## Pressure as a control on the density of Ga4Mo (Immm)

This search looks for the pressure that brings the density of Ga4Mo (Immm) to 7.06 g/cm³ within 0.03 g/cm³. All runs use PET-OMat-S in UPET 0.3.1. Only the settings 0, 2, 4 and 8 GPa were available for the runs.

Starting at 8 GPa, the calculation gives 7.57 g/cm³. The value so far is too high. Since pressure raises the density, the next setting is 4 GPa, which gives 7.34 g/cm³. The last two runs, joined by a straight line, point to about -0.9 GPa. The run is made at 0 GPa, the nearest available setting, with a result of 7.07 g/cm³. That run, at 0 GPa, reaches 7.07 g/cm³ and so meets the target. In total, three runs were needed.